Among 12 crystals that contain oxygen, we look for one whose band gap is 4.636 eV, to within 0.200 eV. Each candidate is calculated separately with PBEsol, using GPAW 26.7.0. From earlier calculations, the formation energy of each candidate is already known. The values are listed below.

\begin{tabular}{lr}
\hline
candidate & formation energy (eV/atom) \\
\hline
GeSnO4 (R-3m) & -1.35 \\
SrHf2PbO6 (P4\_2/mcm) & -2.98 \\
Ta2O5 (C2/c) & -2.86 \\
Ca2Mg2OF6 (Pmmn) & -3.50 \\
SrO (P6\_3/mmc) & -2.72 \\
TiRuBi2O6 (R-3m) & -1.52 \\
MgO (rock salt) & -2.77 \\
Zr2HfSiO8 (Amm2) & -3.14 \\
YTlAgAuO4 (P-6m2) & -1.37 \\
MgSc4NiO8 (F-43m) & -2.98 \\
Y4As2O3 (P-6m2) & -2.40 \\
SnSiO4 (Pnc2) & -2.12 \\
\hline
\end{tabular}

Earlier results for crystals that contain oxygen show that those with a higher formation energy mostly have a smaller band gap. We use this to guide the choice of candidates. Our starting candidate is SrHf2PbO6. Its band gap turns out to be 3.200 eV. The result is below the target. We therefore choose a candidate with a lower formation energy, namely Ca2Mg2OF6 at -3.50 eV/atom, and obtain 4.635 eV. That matches the target of 4.636 eV, so this is the crystal we wanted, and the search is complete after two runs.